The task is to find the strain along [001] under uniaxial stress that brings the volume per atom of Cd2As2O7 (C2/m) to 13.85 Å³, within 0.01 Å³. Each run is a PBEsol calculation in VASP 6.6.1. Runs are available only at -3.6, -2.4, -1.2 and 0 %.

The starting point is 0 %. There the value is 13.88 Å³.

At this point the value is too high. A known fact helps here: stretching a crystal usually gives it more volume. It points the search toward -1.2 %. The value for -1.2 % is 13.85 Å³. This meets the target within the tolerance. The search took two runs.